# Finding the biaxial strain in the (001) plane at which Si3GeO8 (C2/m) reaches a given density

To find the biaxial strain in the (001) plane that gives Si3GeO8 (C2/m) a density of 4.602 g/cm³ within 0.004 g/cm³, I ran rigid-ion Morse calculations in LAMMPS. We can only run the calculations at -0.5, 0, +0.5 and +1 %.

I started at 0 %, which gives 4.578 g/cm³. The value so far is too low. Since stretching a crystal usually lowers its density, the next run was -0.5 %, which gave 4.605 g/cm³. That is within the tolerance of the target, so the search ends here.